## Selection of crystals of space group C2/m that contain oxygen by volume per atom

Calculations with PBEsol in VASP are used to search 15 crystals of space group C2/m that contain oxygen for a volume per atom of 22.7 Å³, within 0.3 Å³. One candidate is calculated at a time.

Each candidate is listed below together with its known mean atomic mass.

```
candidate   mean atomic mass (u)
Al2GaCu3O6                    34
BaSi2O5                       34
TaSbO                        106
SrBiO3                        69
Ti3NbO8                       30
CdCu2SnO4                     53
Bi4INO4                      104
Sc2SiGeO7                     28
KCuO2                         34
InCo2CuO4                     45
Gd2O3                         72
InAg7O4                       78
YAl2Cu3O6                     36
Ta2CoO6                       57
NaFeO2                        28
```

Among crystals of space group C2/m that contain oxygen, a higher mean atomic mass has in earlier results mostly gone with a larger volume per atom. The choice of candidates is guided accordingly. The initial candidate is Ti3NbO8, which gives 10.7 Å³. With the result too low, a candidate with a higher mean atomic mass is selected, namely TaSbO at 106 u. It yields 22.7 Å³. This crystal meets the target of 22.7 Å³ within the tolerance and is the one sought.